# Identification of a crystal with a given work function among films that contain silicon

This section searches 10 films that contain silicon for a work function of 3.34 eV within 0.06 eV, calculating one candidate at a time with LDA in GPAW 26.7.0. Values of the mean nearest-neighbour distance are available for every candidate from prior calculations. They are given in the table.

```
candidate,crystal structure,film,mean nearest-neighbour distance (Å)
MoSiGe(001),–,"8 Å, Ge at the surface",2.5788
SrSi(100),Cmcm,9.4 Å,2.7830
Si2GeC(11-20),P3m1,5.1 Å,2.0445
AlMoSi(001),–,"8 Å, Al at the surface",2.5709
IrSi2(111),–,"10 Å, Si at the surface",2.4155
CaHfSi2(010),Amm2,8.0 Å,2.5925
Co2SiGe(001),P2_1,13.4 Å,2.2740
SiGe2C(11-20),R3m,8.8 Å,2.0635
NbSi2(001),I4/mmm,4.1 Å,2.4698
MoSi2(001),I4/mmm,15.6 Å,2.5410
```

For films that contain silicon, previous calculations indicate that the work function is mostly smaller where the mean nearest-neighbour distance is larger. The candidates are selected on this basis.

1. For IrSi2(111), the first candidate, the calculation gives 5.23 eV.
2. The value lies above the target. Choosing a larger mean nearest-neighbour distance, the next candidate is SrSi(100) at 2.7830 Å, giving 3.36 eV.

Since this crystal matches the target of 3.34 eV, the search concludes with it.